# Screening crystals of four elements by band gap

Among 11 crystals of four elements, which has a band gap of 0.9 eV? We accept a deviation of 0.1 eV. The band gap comes from PBEsol calculations in FLEUR, one candidate at a time. The geometries come from an earlier relaxation with LDA. As a guide, here is the known mean atomic mass of every candidate.

```
candidate,structure,mean atomic mass (u)
Mg4ZnCdO6,P2/m,30.92
Ag2HgSiTe4,I-42m,119.35
BaCuSeF,P4/nmm,74.71
AlGaIn2N4,Pm,47.80
Na2Bi2Se3S,Imm2,91.61
CoNi4PdPt2,Pmmm,98.79
Ba2ZrHfO6,P4/mmm,64.04
ZrHfPb2S6,Pmc2_1,87.65
Sc2AlInO6,R3,32.77
ZrTiSiGe,Pm,59.95
Pb4Te2SeS,R3m,149.38
```

Among crystals of four elements, those with a higher mean atomic mass mostly have a smaller band gap, according to earlier results. The search follows this. First comes CoNi4PdPt2, with a result of 0.0 eV. This lies below the target. We move to a lower mean atomic mass and pick Ba2ZrHfO6 (64.04 u). It gives 3.4 eV. A linear estimate from the last two points gives a mean atomic mass of about 89.59 u. Of those left, ZrHfPb2S6 comes nearest, with 87.65 u. It gives 0.9 eV. ZrHfPb2S6 meets the target with 0.9 eV, after three runs.